## Finding the pressure that gives LiCuS (half-Heusler) a chosen lattice parameter a

Suppose we need the lattice parameter a of LiCuS (half-Heusler) to be 5.43 Å, within 0.01 Å. We find the pressure that achieves this by calculating with PBEsol+U in the unnamed code at one setting after another. The calculations can only be run at the following settings: 0, 4, 8 and 12 GPa.

A first run at 0 GPa returns 5.52 Å. The result so far is too high. Since pressure usually shortens the lattice parameters, the next setting should lie on the side that corrects this, so we ran 8 GPa, which gave 5.35 Å. Drawing a straight line through the last two results, we expect the target near 4.2 GPa. We take the closest setting we can, 4 GPa, and get 5.43 Å. The value is within the tolerance, which completes the search after three runs.